## Finding the biaxial strain in the (010) plane that gives ZrHf2TiO8 (Cm) a target effective hole mass

We run VASP with PBEsol at several values of the biaxial strain in the (010) plane until the effective hole mass of ZrHf2TiO8 (Cm) lies within 0.030 mₑ of 2.751 mₑ. We restrict the calculations to the settings -3, -2, -1 and 0 %, since the setup admits no others.

We begin with a run at -2 %. It gives 2.549 mₑ. The result falls short of the target. We test 0 % to learn which way the value moves and get 2.822 mₑ.

With the target bracketed by -2 % and 0 %, we test -1 % in between and find 2.664 mₑ. The target of 2.751 mₑ lies between the results for the neighbouring settings -1 % and 0 %, but neither result falls within the tolerance. The closest is 0 % with 2.822 mₑ. A straight line between the two results reaches the target at about -0.4 %.